For SiC (P3m1), the aim is to locate the biaxial strain in the (0001) plane at which the band gap equals 1.534 eV within 0.010 eV. The runs below were done with PBEsol in VASP. For this question the available runs cover -3.6, -2.4, -1.2 and 0 % only.

The search begins at 0 %, where the result is 1.692 eV. Too high at the extreme setting, so the next run moves inward. At −2.4 % the result is 1.533 eV. This meets the target of 1.534 eV within the tolerance, and the search is complete. An interpolation between the runs places the exact value of 1.534 eV at roughly −2.38 %.